### In-plane stress of Li3AsO4 (Pnma) as a function of biaxial strain in the (001) plane

At what biaxial strain in the (001) plane does the in-plane stress of Li3AsO4 (Pnma) reach -0.9 GPa, within 0.2 GPa? Calculations with SevenNet-0+D3(BJ) in SevenNet 0.13.0 are used to answer this. The available settings are limited to -1.5, -0.75, +0.75 and +1.5 %.

The first run, at +0.75 %, gives 0.9 GPa. It is known that more stretching needs more tensile stress. With the value so far too high, the search moves to -0.75 %, which yields -1.0 GPa. The result lies within the tolerance, so the search stops here.